Among 17 crystals of space group R-3m, a crystal with a density of 7.11 g/cm³, to within 0.40 g/cm³, was sought. Candidates were calculated one after another with RPBE, using SIESTA 5.4.2.

Values of the mean atomic mass, already known for every candidate, are given in the table below.

```
candidate,mean atomic mass (u)
NiO,37.3
Ni3SnPbS2,80.9
KSbO2,48.2
Hf2Ta3C5,96.0
RuMo,98.5
CuAg2O2,62.3
Al2PN,24.7
LiCoO2,24.5
MnCoO2,36.5
WMo,139.9
MnO,35.5
Zn4GaHgOs2,114.0
Hf3NbN4,85.6
Si4Ge,37.0
Pb2SeS,131.4
Zn4GaCdOs2,103.0
BaPbCl2F2,75.6
```

Earlier work on crystals of space group R-3m had shown a general tendency for a higher mean atomic mass to accompany a higher density, and the search followed this tendency. The search began with BaPbCl2F2, which gave a density of 4.41 g/cm³. As the value fell short of the target, the next candidate was Zn4GaCdOs2, whose mean atomic mass was higher at 103.0 u. The result was 11.09 g/cm³. By a linear estimate from the two latest results, the target corresponds to a mean atomic mass of about 86.7 u. The closest remaining candidate, Hf3NbN4 at 85.6 u, yielded 12.10 g/cm³. The value for Hf3NbN4 departed from the target rather than approaching it, indicating that factors other than the mean atomic mass were involved. Being too high, the result led to the choice of Ni3SnPbS2, a crystal with a lower mean atomic mass of 80.9 u, which yielded 7.21 g/cm³. This crystal satisfied the requirement of 7.11 g/cm³, and the search closed after four runs.